Maximum gap near the Fermi level as a selection criterion for point defects in crystals that contain tin

Problem: from 10 point defects in crystals that contain tin, find a crystal with a maximum gap near the Fermi level of 0.673 eV (tolerance 0.030 eV). The maximum gap near the Fermi level is computed with PBE+D3(BJ) in GPAW 26.7.0 for one candidate at a time. The distance to the site's neighbours of each candidate is known from earlier calculations and is listed below.

| candidate | crystal structure | defect | mean distance to neighbours (Å) |
|---|---|---|---|
| SnO | Pmn2_1 | 25% F, −0.5% biaxial strain in the (010) plane | 2.41 |
| ZrSnSe2S2 | P3m1 | In-doped, cell of 24 atoms | 2.68 |
| TiSnF8 | Cmmm | Bi-doped, cell of 40 atoms | 2.14 |
| SnSeS | P3m1 | Cl-doped, cell of 24 atoms | 2.78 |
| HfSnSeS3 | P3m1 | As-doped, cell of 24 atoms | 2.66 |
| Sn2SeS3 | P3m1 | Br-doped, +1% biaxial strain in the (0001) plane, cell of 24 atoms | 2.88 |
| HfSnS4 | P-3m1 | 25% Al | 2.45 |
| SnS2 | CdI2 type | Bi-doped, cell of 27 atoms | 3.00 |
| Sn4Se5S3 | Cm | Cl-doped, cell of 24 atoms | 2.79 |
| Zr2Sn2SeS7 | P3m1 | Al-doped, cell of 36 atoms | 2.45 |

For point defects in crystals that contain tin, earlier results suggest that a larger distance to the site's neighbours usually comes with a smaller maximum gap near the Fermi level, so the choice follows that trend.

The calculation for Cl-doped SnSeS, the first candidate, gives a maximum gap near the Fermi level of 0.250 eV. The result is below the target. The next candidate should have a smaller distance to the site's neighbours, and In-doped ZrSnSe2S2 (distance to the site's neighbours 2.68 Å) gives 0.356 eV. Joining the last two results by a straight line gives a distance to the site's neighbours of about 2.38 Å for the target. Among those left, SnO with 25% F is closest, at 2.41 Å, and it gives 1.050 eV. A linear estimate places the target near a distance to the site's neighbours of 2.56 Å. The next candidate is As-doped HfSnSeS3 (2.66 Å), the closest of those remaining, with a result of 0.245 eV. The last value is too low. Choosing a smaller distance to the site's neighbours leads to HfSnS4 with 25% Al, with a distance to the site's neighbours of 2.45 Å, which gives 0.677 eV. After five runs, HfSnS4 with 25% Al is found to meet the target with 0.677 eV.